Searching crystals that contain hafnium for a target band gap

Our task is to find, among 11 crystals that contain hafnium, a crystal with a band gap of 2.654 eV, within 0.100 eV. Each candidate is calculated in turn with r2SCAN, using VASP. The geometries entering these calculations come from a prior relaxation with PBEsol. The table below lists the mean atomic mass of every candidate, which is known in advance.

```
candidate          mean atomic mass (u)
Hf2TiMoO8 (P-4m2)                  52.4
ZrHfPb2O6 (P4mm)                   78.0
BaSrZrHfO6 (P4mm)                  59.1
NaEuHfWO6 (F-43m)                  63.3
HfTa2NbN4 (P-6m2)                  86.2
HfVSe4 (Pc)                        90.9
ZrHf2GeO8 (Pm)                     54.1
Hf5Nb3C8 (P4mm)                    79.2
Hf3GeO8 (C2/m)                     61.3
HfSiGe2O8 (C2/m)                   40.0
Hf2SiPbO8 (P3m1)                   60.0
```

Our choice is guided by earlier results for crystals that contain hafnium, in which a higher mean atomic mass mostly went along with a smaller band gap. The search opens with BaSrZrHfO6, whose calculated band gap is 3.941 eV. As the last result is too high, we pick ZrHfPb2O6, whose mean atomic mass of 78.0 u is higher, and find 2.620 eV. With this result inside the tolerance, we have found the crystal we were looking for.